Among 9 crystals with the zinc-blende structure, which one reaches a band gap of 4.4 eV, within 0.1 eV? Candidates are calculated one by one with WC in SIESTA 5.4.2.

From earlier calculations, the mean nearest-neighbour distance of each candidate is already known:

| candidate | mean nearest-neighbour distance (Å) |
|---|---|
| GaSb | 2.666 |
| TiC | 2.036 |
| GeC | 1.991 |
| ZrC | 2.191 |
| BN | 1.569 |
| InBi | 2.924 |
| HfC | 2.166 |
| AlAs | 2.473 |
| GeSn | 2.667 |

For crystals with the zinc-blende structure, earlier results suggest that a larger mean nearest-neighbour distance usually comes with a smaller band gap, so the choice follows that trend. I began with GaSb and got a band gap of 0.0 eV. Since the result is below the target, I picked BN, with a smaller mean nearest-neighbour distance of 1.569 Å, and got 4.4 eV. With that, the search is over, since this crystal meets the target within tolerance.